Finding the pressure that gives Ba2Bi2O5 (P2_1/c) a wanted volume per atom

At which pressure does the volume per atom of Ba2Bi2O5 (P2_1/c) reach 17.47 Å³, within 0.07 Å³? We answer this with r2SCAN calculations in VASP. Only the settings 0, 1.5, 3 and 4.5 GPa are available for runs.

At 0 GPa, the first result is 18.84 Å³. Because pressure lowers the volume per atom, a value that is too high points to 3 GPa. That run gives 17.81 Å³. Draw a straight line through the last two results: it hits the target near 4.0 GPa. The nearest setting we can use is 4.5 GPa, and it gives 17.44 Å³. That is close enough to the target of 17.47 Å³, and we are done after three runs.

The following table summarises each run in the order of calculation.

| pressure (GPa) | volume per atom (Å³) |
|---|---|
| 0 | 18.84 |
| 3 | 17.81 |
| 4.5 | 17.44 |